Locating the pressure that yields a desired lattice parameter a for Al (fcc)

Using LAMMPS with EAM, we search for the pressure that brings the lattice parameter a of Al (fcc) to 3.981 Å within 0.010 Å. Only the settings 0, 5, 10, 15 and 20 GPa are admissible for the calculations.

A first calculation at 0 GPa returns 4.050 Å. The value obtained so far is too high. It is known that pressure usually shortens the lattice parameters, so the search moves to 10 GPa and obtains 3.915 Å.

A straight line through the last two runs reaches the target at about 5.1 GPa. The nearest available setting, 5 GPa, gives 3.975 Å. This value falls inside the tolerance, which concludes the search.

Below, the runs appear in the order in which they were made.

```
pressure (GPa)  a (Å)
0               4.050
10              3.915
5               3.975
```